**C (diamond): adjusting biaxial strain in the (001) plane to reach a given strain normal to the plane**

This entry determines, by PBE calculations in GPAW, the biaxial strain in the (001) plane at which C (diamond) attains a strain normal to the plane of -0.436 % within 0.050 %. The available settings are limited to -2, -1, +1 and +2 %. No other settings can be run.

The first run, at +1 %, gives -0.236 %.

The value so far is too high. Since a crystal that is stretched in a plane usually gets thinner across it, I move to +2 %, which gives -0.468 %. This is within the tolerance, so I stop here.